I wanted to know at which pressure the mean nearest-neighbour distance of CdGeO3 (R-3c) reaches 1.924 Å, within 0.002 Å. I answered this with calculations using rSCAN in VASP. My runs can be set up at 0, 5, 10 and 20 GPa and nowhere else.

The first run, at 0 GPa, gives 1.972 Å.

The current value is too high. From physics, pressure usually brings the atoms closer together. The next setting is therefore 10 GPa, and there the value is 1.947 Å.

Taking the last two runs and joining them by a straight line gives about 19.2 GPa for the target. Running 20 GPa, the closest available, gives 1.925 Å.

That result lies close enough to the target of 1.924 Å, and the search stops after three runs.